This search runs through 11 crystals of three elements, one calculation at a time, until one has a band gap of 3.6 eV, within 0.2 eV. All calculations use HSE06 in VASP. The crystal structures used here had been relaxed beforehand with a different method, LDA. The mean atomic mass of every candidate is already known and is listed in the table below.

| candidate | mean atomic mass (u) |
|---|---|
| MgGeO3 (R-3) | 29.0 |
| MgZnO2 (P4/mmm) | 30.4 |
| InAlSb2 (F-43m) | 96.3 |
| PbTiO3 (cubic perovskite) | 60.6 |
| TaAlO4 (P-4m2) | 45.3 |
| CeSeO (half-Heusler) | 78.4 |
| LaPtBi (half-Heusler) | 181.0 |
| GePbO4 (Pmn2_1) | 57.3 |
| Hg3Te2Se (P3m1) | 156.0 |
| Ca4SiI4 (P-43m) | 77.3 |
| WSb2O6 (Aea2) | 58.2 |

In earlier results for crystals of three elements, the mean atomic mass and the band gap have mostly moved in opposite directions, so that a higher mean atomic mass meant a smaller band gap. The search follows this trend.

The first candidate is MgGeO3, whose band gap comes out at 6.1 eV. Too high, so we move to a higher mean atomic mass. The choice is InAlSb2, whose mean atomic mass is 96.3 u, and its result is 1.4 eV. A linear estimate from the two latest results suggests a mean atomic mass of roughly 64.8 u. Among those not yet tried, PbTiO3 is nearest, with 60.6 u. Its result is 2.7 eV. A straight line through the last two results puts the target at a mean atomic mass of about 35.9 u. Of the candidates left, MgZnO2 comes nearest (30.4 u), and it gives 3.6 eV. This is close enough to the target of 3.6 eV, so this crystal is the one the search was looking for, found after four runs.